Objective: a Fermi velocity of 6.95 ×10⁵ m/s ± 0.10 ×10⁵ m/s among 8 crystals that contain tungsten. Method: PBEsol in PySCF 2.15.1, one candidate per run.

The mean atomic mass is already known for all candidates and is listed as follows.

```
candidate,structure,mean atomic mass (u)
WN,zinc blende,98.92
WSiGe,I4mm,94.85
WMo,CsCl type,139.90
MnW,CsCl type,119.39
NbWMo,P3m1,124.23
ReW2,Fmmm,184.63
MnW,Cmmm,119.39
WMoGe2,P-3m1,106.26
```

For crystals that contain tungsten, earlier results link a higher mean atomic mass to a mostly higher Fermi velocity. The next candidate is chosen on that basis. The first candidate is WMoGe2. Its Fermi velocity comes out as 3.56 ×10⁵ m/s. The result is too low. ReW2, with a higher mean atomic mass (184.63 u), follows and gives 6.93 ×10⁵ m/s. This is the crystal that was looked for, and the search ends.